For Ni4Si3Ge (Pm), the mean nearest-neighbour distance depends on the biaxial strain in the (001) plane. We look for the setting that gives 2.315 Å, within 0.002 Å, using PBE in VASP. Not every setting can be computed. The runs are limited to -1.5, 0, +1.5 and +3 %.

The search begins at 0 %, and this run gives 2.304 Å. Here the result is too low. Since stretching a crystal usually moves its atoms apart, we can tell where to look rather than guess. The next run uses +1.5 %, and it yields 2.315 Å. This meets the target of 2.315 Å within the tolerance. The search took two runs.